Screening elemental crystals by elastic constant C13

An elastic constant C13 of 80.4 GPa is wanted, within 4.0 GPa. The candidates are 9 elemental crystals. Each is calculated in turn, with PET-MAD-S 1.6 in UPET 0.3.1. The volume per atom of each candidate is known from earlier calculations. The values are listed below.

\begin{tabular}{lr}
\hline
candidate & volume per atom (Å³) \\
\hline
Lu (hcp) & 28.1 \\
Li (hcp) & 21.1 \\
Tl (hcp) & 30.1 \\
Al (I4/mmm) & 15.9 \\
Ru (hcp) & 13.5 \\
Pd (hcp) & 15.0 \\
Cu (hcp) & 11.5 \\
Zr (hcp) & 23.6 \\
Si (R-3) & 18.2 \\
\hline
\end{tabular}

Earlier results are available for elemental crystals. They show that those with a larger volume per atom mostly have a lower elastic constant C13, and the candidates are chosen accordingly.

For Lu, taken first, an elastic constant C13 of 23.6 GPa is found.

The value is too low. The next candidate, Li, has a smaller volume per atom (21.1 Å³). For it, 3.8 GPa is obtained.

The rule of thumb fails for Li. Its result lies further from the target. The volume per atom alone is not enough. The search proceeds. Since the value falls short, we turn to Cu, with a smaller volume per atom of 11.5 Å³. The result is 82.8 GPa.

The target of 80.4 GPa is met by this crystal. The search stops here.